A series of PBE calculations with Quantum ESPRESSO was used to identify the strain along [010] under uniaxial stress at which the band gap of TiGa2O5 (C2/c) comes to 2.30 eV, within 0.01 eV. Calculations are available only at the following settings: -0.8, 0, +0.8 and +1.6 %.

We began at 0 %, which yields 2.34 eV.

This lies above the target. A second run at +0.8 %, needed to determine the direction of change, yields 2.29 eV. This agrees with the target of 2.30 eV within the tolerance, and the search ends after two runs.